Among 13 crystals of space group P4/mmm that contain nitrogen, we look for an elastic constant C33 of 257.47 GPa, within 10.00 GPa. One candidate at a time, PET-OMat-S calculations in UPET 0.3.1 give the elastic constant C33. We start from the formation energy of each candidate, which earlier calculations provide. These values appear in the table below.

| candidate | formation energy (eV/atom) |
|---|---|
| Ti3NbN4 | -1.5538 |
| Mn6PtOsN2 | -0.2825 |
| ZrHfN2 | -1.8092 |
| Ti2SnBrN3 | -0.6457 |
| LaHfN2 | -1.2770 |
| Mg2Mn2N | -0.0043 |
| Y3InN4 | -1.2679 |
| Ga3InN4 | 0.0933 |
| HfVN2 | -1.3763 |
| AlInCo6N2 | -0.1816 |
| TiVN2 | -1.3914 |
| ZrVN2 | -1.3203 |
| YAlN2 | -1.0779 |

Earlier results for crystals of space group P4/mmm that contain nitrogen suggest a rule of thumb. If the formation energy is higher, the elastic constant C33 is mostly lower, and this steers the search.

We begin with LaHfN2 and obtain an elastic constant C33 of 358.21 GPa. This is too high, so we move to a crystal with a higher formation energy: Ti2SnBrN3, with -0.6457 eV/atom. It gives 261.62 GPa. This crystal meets the target of 257.47 GPa, so the search ends after two runs.